### Which of the crystals of space group Amm2 has the required formation energy?

Which of 13 crystals of space group Amm2 has a formation energy of −1.03 eV/atom, to within 0.10 eV/atom? The formation energy is calculated with PBEsol in Quantum ESPRESSO, one candidate at a time.

From earlier calculations, the mean nearest-neighbour distance of each candidate is already known, as listed below.

| candidate | mean nearest-neighbour distance (Å) |
|---|---|
| Ti2In3Au3 | 2.84 |
| Fe3CoAuPd | 2.53 |
| Ti2TaNbSi8 | 2.50 |
| Nb3V2N5 | 2.13 |
| SrCaZr2O6 | 2.10 |
| Ga4Sb3P | 2.51 |
| Ta3VO10 | 1.82 |
| LaNbCoAu | 2.64 |
| Hf3Ti5N4 | 2.10 |
| GaIn3As3P | 2.51 |
| Ta2WCN2 | 2.20 |
| ZrNbW2N2 | 2.07 |
| Ti2SO3 | 2.02 |

Previous results for crystals of space group Amm2 suggest that a larger mean nearest-neighbour distance generally accompanies a higher formation energy. The choice of candidate is guided by this. The search opens with Hf3Ti5N4, which gives −1.43 eV/atom. Since the value is too low, we choose Ta2WCN2, with a larger mean nearest-neighbour distance of 2.20 Å, and obtain −0.96 eV/atom. This is the crystal we were looking for, so the search ends here.